Finding a crystal with a chosen band gap among crystals of space group P6_422

Among 10 crystals of space group P6_422, the aim is to find one whose band gap is 3.73 eV, within 0.20 eV. Each candidate is calculated in turn with r2SCAN using VASP 6.6.1. The crystal structures had been relaxed with PBE before these calculations.

The table below gives the mean atomic mass of every candidate, which is known in advance.

```
candidate	mean atomic mass (u)
SiO2	20.03
WSi2	80.00
VSi2	35.70
CrSi2	36.06
CdTe	120.00
ZnTe	96.49
WPb2	199.41
HgTe	164.09
GeO2	34.88
HfO2	70.16
```

Among crystals of space group P6_422, a higher mean atomic mass has mostly gone with a smaller band gap in earlier results, and the search uses this as a guide.

The calculation for VSi2, the first candidate, gives 0.00 eV. To bring the value up, a crystal with a lower mean atomic mass is chosen: SiO2, at 20.03 u. It gives 6.14 eV. By a linear estimate from the last two results, the target lies near a mean atomic mass of 26.18 u. The closest remaining candidate is GeO2 (34.88 u), which gives 3.62 eV. This is the crystal the search was looking for, found after three runs.